Strain along [100] under uniaxial stress required for a target band gap in SiGeO4 (Cmmm)

The question here is at which strain along [100] under uniaxial stress the band gap of SiGeO4 (Cmmm) reaches 5.29 eV, within 0.01 eV. Calculations with GLLB-SC in GPAW are used to answer it. All calculations used structures that had been relaxed beforehand with PBEsol. Calculations can be run only at the following settings: -1.6, -0.8, 0, +0.8 and +1.6 %.

A first run at 0 % gives 5.37 eV. The value is above the target. With only one run it is not yet clear which direction lowers it, so the next run is at +1.6 %, which gives 5.29 eV. This is within the tolerance, so the search ends here after two runs.